# Searching crystals of space group I-4m2 for a chosen elastic constant C33

In this example we search among 9 crystals of space group I-4m2. The goal is an elastic constant C33 of 172.2 GPa, within 7.0 GPa. We run PET-OMat-S calculations in UPET 0.3.1, one candidate after another. For each candidate, the volume per atom has been calculated before. These values are collected below.

| candidate | volume per atom (Å³) |
|---|---|
| Mg5Se3S2 | 25.356 |
| MgZn2SeS2 | 22.293 |
| SrGaCuP2 | 19.482 |
| CeFeIrP2 | 15.521 |
| Fe2CoNi | 11.292 |
| Al2BAsP2 | 18.349 |
| HfGeO4 | 12.608 |
| Si4GeC5 | 10.800 |
| NiCu2Ag | 12.956 |

We can use earlier results for crystals of space group I-4m2. In these, a larger volume per atom usually comes with a lower elastic constant C33. So the volume per atom helps us choose. First we calculate Si4GeC5. The result is 359.4 GPa. The value lies above the target. The next candidate should have a larger volume per atom. SrGaCuP2 has 19.482 Å³, and it gives 97.7 GPa. By a straight line through the last two points, the target lies near 17.010 Å³ in volume per atom. Al2BAsP2 (18.349 Å³) is nearest and gives 170.8 GPa. That is a match. The crystal meets the target of 172.2 GPa, and the search ends after three runs.